We asked at which strain along [001] under uniaxial stress the volume per atom of SrZrTiPbO6 (Pmm2) reaches 14.12 Å³, to within 0.02 Å³, and answered this with PBE calculations in VASP 6.6.1. The setting can take only the values -3, -1.5, 0, +1.5 and +3 %, and no other values were available for the calculations.

At 0 %, the first calculation yields 13.90 Å³.

Our value is too low. We know that stretching a crystal usually gives it more volume, so the next setting to try is +3 %, and it yields 14.12 Å³. With this, the target of 14.12 Å³ is met within the tolerance, and the search is finished after two runs.